At which strain along [11-20] under uniaxial stress does the minimum direct gap of GaIn5N6 (P3m1) come to 0.80 eV, to within 0.01 eV? This is answered here by HSE06 calculations using VASP. All crystal structures had first been relaxed with r2SCAN before the values were calculated. Calculations are available only at the settings -3, -2, -1 and 0 %.

The initial run is carried out at 0 % and gives 0.86 eV. At the outermost setting used in the first run, the value came out too high, which leaves only the settings on one side. Of these, −1 % is taken next and gives 0.83 eV.

A linear estimate from the last two results places the target near −2.0 %. The closest setting available is −2 %, which yields 0.80 eV. The result agrees with the target, 0.80 eV, to within the tolerance. The search is therefore stopped.